Finding among crystals that contain indium a crystal with a target bulk modulus

Out of 10 crystals that contain indium, the aim was to find one with a bulk modulus of 212 GPa, allowing 3 GPa. Candidates were calculated one after another with r2SCAN+rVV10 in the unnamed plane-wave code. Before the search, we gathered the volume per atom of each candidate from earlier calculations:

| candidate | structure | volume per atom (Å³) |
|---|---|---|
| AlInS3 | R3c | 19.346 |
| GaInP2 | P3m1 | 22.739 |
| Ga3InSe3S | P3m1 | 24.873 |
| AlInBiP | R3m | 28.413 |
| GaInAs2 | Amm2 | 25.187 |
| ScInGe2S5 | P3m1 | 21.962 |
| InGe2BiS5 | P3m1 | 22.571 |
| AlInO3 | cubic perovskite | 9.780 |
| GaIn3Se3S | P3m1 | 27.415 |
| InTe | P6_3/mmc | 35.926 |

The choice was guided by earlier results for crystals that contain indium: among them, a larger volume per atom mostly came with a lower bulk modulus. We began with ScInGe2S5 and obtained 32 GPa. Since the value was below the target, the search moved to a smaller volume per atom with AlInO3, at 9.780 Å³, which gave 210 GPa. This crystal fell within the tolerance, so the search was complete after two runs.